The goal is to find the biaxial strain in the (0001) plane at which the band gap for MoSeS (R3m) comes to 0.655 eV, within 0.008 eV. I ran PBE calculations in GPAW 26.7.0 at several settings. Structural relaxation was done separately, with PBE+D3(BJ), before any of these values were calculated. For reference, the setup only allows runs at -2, -1, 0, +1 and +2 %.

The first run, at 0 %, gives 0.674 eV. The value is above the target, but a single run doesn't show the direction. A second run at -1 % gives 0.704 eV. A straight-line fit to the last two runs points to about +0.6 %. The nearest setting is +1 %, with a result of 0.651 eV. That sits within the tolerance of the target, so no further runs are needed. Total: three runs.

All of the runs mentioned so far are collected here, oldest first:

| strain (%) | band gap (eV) |
|---|---|
| 0 | 0.674 |
| -1 | 0.704 |
| 1 | 0.651 |